Among 10 rhenium-doped crystals, we look for a substitution energy of 0.91 eV, within 0.20 eV. Calculations with PBEsol in the unnamed code test the candidates one after another.

We start from earlier calculations. They give the following distance to the site's neighbours for the candidates.

```
candidate,crystal structure,defect,mean distance to neighbours (Å)
NiO,R-3m,"Re-doped, cell of 28 atoms",2.04
PtSi,Pnma,"Re-doped, cell of 32 atoms",2.64
Co,hcp,"Re-doped, cell of 36 atoms",2.48
CrSi2,I4/mmm,"Re-doped, cell of 27 atoms",2.54
AlRu,CsCl type,"Re-doped, cell of 32 atoms",2.57
ZrO2,P4_2/nmc,"Re-doped, cell of 48 atoms",1.99
ZnS,P6_3mc,"Re-doped, cell of 48 atoms",2.28
NbN,NiAs type,"Re-doped, cell of 36 atoms",2.14
CdS,zinc blende,"Re-doped, cell of 32 atoms",2.26
MoP,WC type,"Re-doped, cell of 36 atoms",2.43
```

A rule from earlier results applies to rhenium-doped crystals. Those with a larger distance to the site's neighbours mostly have a lower substitution energy. So the distance to the site's neighbours guides the choice.

For Re-doped ZnS, the first candidate, the calculation gives 4.80 eV.

Above target, so the search turns to a larger distance to the site's neighbours. Re-doped PtSi has 2.64 Å and gives 0.69 eV.

A straight line through the last two results puts the target at a distance to the site's neighbours of about 2.62 Å. Of those left, Re-doped AlRu comes nearest, at 2.57 Å. It gives 0.93 eV.

That is close enough to 0.91 eV. The search ends after three runs.